The goal is a minimum direct gap of 0.90 eV for WSnO5 (Pm), within 0.01 eV. We look for the biaxial strain in the (001) plane that gives it. The runs use PBE in CP2K. One point on the geometry. The structures come from an earlier relaxation with PBEsol. The catch is that runs exist for -1, -0.5, 0, +0.5 and +1 % and for nothing in between.

At 0 %, the first run gives 0.80 eV. Too low. With only one point, the direction is unclear. A second run at +0.5 % gives 0.76 eV. A linear estimate from the last two points puts the target near -1.25 %. We run at -1 %, the closest available setting. That gives 0.90 eV. This is close enough to 0.90 eV. We are done, after three runs.